Goal: find among 13 crystals that contain gallium a crystal whose Young's modulus is 83.7 GPa, within 6.0 GPa. Each candidate was calculated separately with PET-OMat-S in UPET 0.3.1. The formation energy of each candidate was already known from earlier calculations and is listed below.

```
candidate	structure	formation energy (eV/atom)
Ga2B2Sb3P	Fmm2	0.18
Al5GaInAs7	Cm	-0.42
Al3Ga2InTe6	Cm	-0.25
AlGa2SbAs2	I-4m2	-0.29
Al3Ga3Bi2N4	Cm	-0.30
AlGaInAs3	Pm	-0.33
Hf6Ga2W	P-62m	-0.19
ScGa2InB4N8	C2	-0.65
AlGaInSb3	Cc	-0.13
YGaIn3N5	R3m	-0.32
Mg6Zn2GaN	P4/mmm	0.05
Ga3Co2Ir	P4/mmm	-0.30
GaTlAsP	Pmm2	-0.07
```

Earlier results had shown that, for crystals that contain gallium, the formation energy and Young's modulus mostly move in opposite directions, a higher formation energy going with a lower Young's modulus. This informed the choice. The first candidate was YGaIn3N5, and its Young's modulus came out as 107.6 GPa. Since the result was too high, we chose Al3Ga2InTe6, with a higher formation energy (−0.25 eV/atom). Its result was 37.9 GPa. Too low. The next candidate, Al3Ga3Bi2N4, had a lower formation energy of −0.30 eV/atom and came out at 121.4 GPa. Joining the last two results by a straight line gave a formation energy of about −0.28 eV/atom. We took AlGa2SbAs2, the nearest remaining candidate at −0.29 eV/atom, and got 84.6 GPa. It was within the tolerance, so this crystal was the one sought and the search stopped.